This entry follows a search among 10 crystals that contain iron for a transverse speed of sound of 2.87 km/s, to within 0.05 km/s. Each candidate was calculated in turn with EAM in LAMMPS.

Previous calculations already provide the mean nearest-neighbour distance for all candidates. They are collected in the table.

```json
[
  {"candidate": "Fe7Ni", "structure": "C2/m", "mean nearest-neighbour distance (Å)": 2.4355},
  {"candidate": "Fe2Co3Ag3", "structure": "P4mm", "mean nearest-neighbour distance (Å)": 2.5492},
  {"candidate": "FeCo2Ni4Pd", "structure": "P-4m2", "mean nearest-neighbour distance (Å)": 2.5068},
  {"candidate": "Ta3Fe", "structure": "Fm-3m", "mean nearest-neighbour distance (Å)": 2.7365},
  {"candidate": "Fe6CoPt", "structure": "R-3m", "mean nearest-neighbour distance (Å)": 2.4465},
  {"candidate": "FeNi4Pt3", "structure": "I4/mmm", "mean nearest-neighbour distance (Å)": 2.5522},
  {"candidate": "Fe4Ni3", "structure": "R-3m", "mean nearest-neighbour distance (Å)": 2.5158},
  {"candidate": "FeNi2Pd", "structure": "Pmm2", "mean nearest-neighbour distance (Å)": 2.5284},
  {"candidate": "TiFe2Mo", "structure": "P4/mmm", "mean nearest-neighbour distance (Å)": 2.6047},
  {"candidate": "FeNi6", "structure": "C2/m", "mean nearest-neighbour distance (Å)": 2.4904}
]
```

The choice is guided by earlier results for crystals that contain iron. In these, crystals with a larger mean nearest-neighbour distance mostly have a lower transverse speed of sound.

Starting with FeCo2Ni4Pd, the calculated transverse speed of sound is 2.59 km/s. The result lies below the target. We therefore moved to a smaller mean nearest-neighbour distance and tried Fe6CoPt (2.4465 Å), which gives 2.85 km/s. The search is finished: this is the crystal that was sought, found after two runs.